# Sb2Te3 (R-3m): reaching a target change in volume per atom by varying the pressure

The aim is a change in volume per atom of −12.652 % for Sb2Te3 (R-3m), within 0.400 %, by changing the pressure. Each setting was calculated with PBE+D3(BJ), using VASP. One thing to be aware of is that the setting cannot be varied freely. Runs are possible at 2, 4, 6 and 8 GPa and at no other values.

A first run at 2 GPa gives −4.107 %.

Starting at an extreme setting has a useful consequence here: the value was too high, so every remaining candidate lies on the same side. The next run used 6 GPa and returned −9.904 %.

The last two points, joined by a straight line, hit the target at about 7.9 GPa. The nearest setting to that is 8 GPa, which comes out at −12.675 %.

This result is within the tolerance, which ends the search.